### Search over biaxial strain in the (0001) plane for a target mean nearest-neighbour distance of Ta2Nb2WC5 (R-3m)

A search was made for the biaxial strain in the (0001) plane that brought the mean nearest-neighbour distance of Ta2Nb2WC5 (R-3m) to 2.204 Å, within 0.002 Å, using calculations with r2SCAN in VASP. Runs were possible only at the following settings: -2, -1, 0, +1 and +2 %.

The initial setting was +1 %, for which 2.229 Å was obtained. The current value was too high, and because stretching a crystal usually moves its atoms apart, the search turned to the side this implied. At 0 % the result was 2.219 Å. The change was in the right direction but insufficient, so the setting was moved on to −1 %, which gave 2.209 Å. Although the previous step moved towards the target, it fell short, and a run at −2 % followed. The result was 2.201 Å. The search therefore found no suitable setting. Of the two neighbouring settings −2 % and −1 %, whose results lay on either side of the target of 2.204 Å, −2 % was closer, with 2.201 Å. Linear interpolation gave an estimate of about −1.6 %.